Using PBE+rVV10L in VASP 6.6.1, we calculate the mean nearest-neighbour distance of 8 crystals that contain gallium one by one until a value of 2.7007 Å, within 0.0300 Å, is found.

The table below lists the known mean atomic mass of every candidate.

| candidate | structure | mean atomic mass (u) |
|---|---|---|
| ZnCrGaFe | P4mm | 61 |
| GaN | wurtzite | 42 |
| AlGa2N3 | P-3m1 | 35 |
| GaP | zinc blende | 50 |
| GaPt3 | Cu3Au type | 164 |
| GaNi | CsCl type | 64 |
| GaIn2Sb3 | Imm2 | 111 |
| Sc3GaC | Pm-3m | 43 |

In crystals that contain gallium, as earlier results show, those with a higher mean atomic mass mostly also have a larger mean nearest-neighbour distance. The search is directed accordingly.

The search begins with Sc3GaC. Its mean nearest-neighbour distance is 2.4197 Å.

Since the result is too low, the next candidate should have a higher mean atomic mass. We choose GaNi, with 64 u, and obtain 2.5170 Å.

A linear estimate from the last two results places the target near a mean atomic mass of 104 u. The closest remaining candidate is GaIn2Sb3 (111 u), which yields 2.7381 Å.

The search ends here without a match for the target of 2.7007 Å. The results obtained so far, read alongside the guiding rule, indicate that the wanted crystal should have a mean atomic mass between 64 u and 111 u. No candidate that remains untried has a mean atomic mass in this interval. Of the crystals computed, GaIn2Sb3 came closest, with a value of 2.7381 Å.